Searching crystals of space group I-42d for a wanted band gap

We look for a crystal with a band gap of 1.8 eV, within 0.1 eV. There are 14 crystals of space group I-42d to choose from. Each candidate is calculated on its own, with PBEsol in Quantum ESPRESSO. The table below shows the volume per atom for each candidate. These values come from earlier calculations.

| candidate | volume per atom (Å³) |
|---|---|
| LiInSe2 | 25.8 |
| NaPN2 | 10.9 |
| MgCdS2 | 23.6 |
| ZnGeP2 | 19.6 |
| ZnSnP2 | 22.3 |
| AlAgSe2 | 24.1 |
| GaInAs2 | 25.3 |
| ZnSnSb2 | 31.0 |
| ZnSnAs2 | 25.1 |
| AlAgO2 | 12.6 |
| GaCuTe2 | 26.9 |
| SnTe2 | 35.6 |
| SiSnP2 | 20.6 |
| TiCdN2 | 13.7 |

Earlier results for crystals of space group I-42d show a pattern. Those with a larger volume per atom mostly have a smaller band gap. This guides our choice. Candidate 1 is SnTe2. We get a band gap of 0.0 eV. This is too low. So we pick a crystal with a smaller volume per atom: LiInSe2, with 25.8 Å³. It gives 1.6 eV. The result is too low. Next comes a crystal with a smaller volume per atom. We take ZnSnAs2 (25.1 Å³) and get 0.0 eV. ZnSnAs2 gives a result further from the target. This contradicts the rule of thumb. Other things besides the volume per atom matter. We keep searching. As the value is too low, a candidate with a smaller volume per atom is selected, namely TiCdN2, with 13.7 Å³. Its result is 1.8 eV. This is the crystal we were looking for.